### Crystals of space group Imm2: screening for a target minimum direct gap

We calculate the minimum direct gap of 14 crystals of space group Imm2 one by one with PBE in SIESTA until one reaches 2.22 eV within 0.05 eV. For each candidate, the formation energy is already known from earlier calculations:

```
candidate	formation energy (eV/atom)
Cd4HgTe5	-0.36
Al2In3Sb3P2	-0.20
Sc2GeTe3Se	-0.91
Pb3TeSeS	-0.54
Si5Sn	0.07
Zr3Si3N8	-1.19
AlGa2As2P	-0.44
YSc2In2N5	-1.15
Al3Sb2P	-0.29
ZnCd4Te5	-0.39
MgZn2O3	-1.84
SnPb4Te4Se	-0.45
Cd3TeSeS	-0.55
Ca3ZnO4	-2.58
```

Earlier results for crystals of space group Imm2 show that those with a higher formation energy mostly have a smaller minimum direct gap, and this guides the choice. Our first calculation, for ZnCd4Te5, yields a minimum direct gap of 0.68 eV. Too low. We therefore turn to MgZn2O3, whose formation energy is lower at −1.84 eV/atom, and obtain 1.57 eV. We are below the target and move to a lower formation energy: Ca3ZnO4, at −2.58 eV/atom, yields 2.20 eV. The result identifies this crystal as the one sought, which completes the search.